A target formation energy among crystals of space group Cmmm

Among 11 crystals of space group Cmmm, which one has a formation energy of -2.488 eV/atom, within 0.090 eV/atom? We calculate the formation energy one candidate at a time with LDA in the unnamed plane-wave code. Here is the mean nearest-neighbour distance for each candidate, taken from earlier calculations:

```json
[
  {"candidate": "Al2CuIr", "mean nearest-neighbour distance (Å)": 2.51},
  {"candidate": "Fe2NiPt", "mean nearest-neighbour distance (Å)": 2.53},
  {"candidate": "Co3MoSi8", "mean nearest-neighbour distance (Å)": 2.29},
  {"candidate": "WSiGe", "mean nearest-neighbour distance (Å)": 2.61},
  {"candidate": "GaAlN2", "mean nearest-neighbour distance (Å)": 1.88},
  {"candidate": "PdIr3Si8", "mean nearest-neighbour distance (Å)": 2.44},
  {"candidate": "NbSbTe4", "mean nearest-neighbour distance (Å)": 2.77},
  {"candidate": "NbInO4", "mean nearest-neighbour distance (Å)": 1.99},
  {"candidate": "CoPdIr2Si8", "mean nearest-neighbour distance (Å)": 2.34},
  {"candidate": "ZrTiSi2", "mean nearest-neighbour distance (Å)": 2.61},
  {"candidate": "NbPO4", "mean nearest-neighbour distance (Å)": 1.75}
]
```

So, going by earlier results for crystals of space group Cmmm, a larger mean nearest-neighbour distance mostly means a higher formation energy, and that is how the candidate is chosen.

Beginning with ZrTiSi2, we get a formation energy of -0.602 eV/atom.

The value lies above the target. A crystal with a smaller mean nearest-neighbour distance should help, so GaAlN2 (1.88 Å) is next, giving -1.179 eV/atom.

We're above the target, so we pick NbPO4, whose mean nearest-neighbour distance of 1.75 Å is smaller. That gives -2.421 eV/atom.

So the search stops here, since this crystal is the one we were after, found after three runs.